For Al6CuIr (P-6m2), we searched for the pressure that brings the lattice parameter c to 7.56 Å, allowing a deviation of 0.01 Å, using PBEsol as implemented in ABINIT 10.8.3. Runs are available at 0, 2.5, 5 and 7.5 GPa and at no other settings.

Beginning at 5 GPa, we find 7.51 Å.

The value so far is too low. Since pressure usually shortens the lattice parameters, the next run moved to 2.5 GPa, which gave 7.56 Å.

This is close enough to 7.56 Å to satisfy the tolerance, and the search stops at this point.